The aim is to identify, among 10 crystals of three elements, a crystal whose band gap is 1.25 eV within 0.20 eV. Candidates are calculated sequentially with PBE+SOC, using SIESTA 5.4.2. The calculations used structures previously relaxed with PBE.

The mean atomic mass of each candidate is already known and is listed below.

| candidate | mean atomic mass (u) |
|---|---|
| AlInP2 (R3m) | 51 |
| CuAg2Bi (Pmm2) | 122 |
| GeSnO4 (P-4m2) | 43 |
| AlBN2 (P3m1) | 16 |
| Ba3Zn2As4 (C2/m) | 94 |
| Hf2Ti3N5 (R-3m) | 57 |
| KGaF4 (I-4m2) | 31 |
| Al4Sb3As (Amm2) | 69 |
| HfSnO4 (P-4m2) | 60 |
| PbSb2O6 (P-31m) | 61 |

For crystals of three elements, earlier results indicate that the band gap is mostly smaller where the mean atomic mass is higher. This trend is used to select the next candidate.

The first candidate is Ba3Zn2As4, with a calculated band gap of 0.00 eV.

This is below the target, so a crystal with a lower mean atomic mass is taken next: Al4Sb3As, with a mean atomic mass of 69 u. It gives 0.33 eV.

The result is too low. The next candidate therefore has a lower mean atomic mass: Hf2Ti3N5, at 57 u, which gives 0.00 eV.

Against the rule of thumb, Hf2Ti3N5 lies further from the target than the previous candidate. The mean atomic mass is therefore not the only factor, and the search goes on. As the result lies below the target, KGaF4 is chosen next for its lower mean atomic mass of 31 u. It yields 5.13 eV.

Joining the two latest results by a straight line gives a mean atomic mass of roughly 51 u for the target. Among those left, AlInP2, with 51 u, lies nearest. Its result is 1.37 eV.

The result agrees with the target of 1.25 eV within the tolerance, and this crystal is therefore the one that was sought.